We look for a volume per atom of 17.9 Å³, within 0.4 Å³, among 9 crystals that contain arsenic. The candidates are calculated one after the other with WC, run in GPAW. The mean atomic mass is already known for every candidate. It is listed below.

```
candidate	structure	mean atomic mass (u)
CsCd4AsN2	P4/mmm	85.69
Cd2Sn2AsP3	C2	78.76
AlInAs2	P4/mmm	72.91
AlAs	Cmcm	50.95
HgAs2O6	P-31m	49.60
GaInSbAs	Pmm2	95.31
GaAs	wurtzite	72.32
Nb6As5P	P-62m	80.25
AlIn3As4	P-43m	83.89
```

A trend from earlier results guides the choice. Among crystals that contain arsenic, those whose mean atomic mass is higher mostly have a volume per atom that is larger. We start the search with GaInSbAs and obtain 28.3 Å³. We are above the target, so the next crystal should have a lower mean atomic mass. AlInAs2 fits, with 72.91 u, and gives 20.6 Å³. That is too high, so next we pick a crystal with a lower mean atomic mass: GaAs, at 72.32 u. It gives 23.0 Å³. With GaAs we moved away from the target, not toward it. The mean atomic mass is a guide, not a rule, so the search continues. We are above the target, so the next crystal should have a lower mean atomic mass. AlAs fits, with 50.95 u, and gives 18.2 Å³. This crystal meets the target of 17.9 Å³. The search took four runs.